This example asks at which biaxial strain in the plane normal to [001] the shortest interatomic distance of TiB2 (P6/mmm) equals 1.720 Å, to within 0.003 Å. We answer it by calculations in the unnamed code with LDA. Calculations are available only at the following settings: -3, -2.5, -2, -1.5, -1, -0.5, 0, +0.5, +1, +1.5, +2, +2.5 and +3 %.

Our starting point is 0 %, which gives 1.728 Å. The value so far is too high. Since stretching a crystal usually moves its atoms apart, the next setting should lie on the side this indicates, so we try -2 %. It gives 1.694 Å. A linear estimate from the last two runs puts the target at about -0.47 %. The nearest setting we can use is -0.5 %, and it gives 1.720 Å. This lies close enough to the target, and we stop here.